Setting the band gap of AlGa3InP5 (R3m) through adjustment of the biaxial strain in the (0001) plane

This section determines, by PBEsol calculations in the unnamed code, the biaxial strain in the (0001) plane that brings the band gap of AlGa3InP5 (R3m) to 1.104 eV with a tolerance of 0.010 eV. The available runs are restricted to 0, +0.75, +1.5 and +2.25 %.

Starting at 0 % yields 1.175 eV. The first run was made at one end of the range of settings, and its value came out too high. Only settings on one side of it therefore remain, so +0.75 % was run next, giving 1.104 eV. This falls within tolerance, so the search is complete after two runs.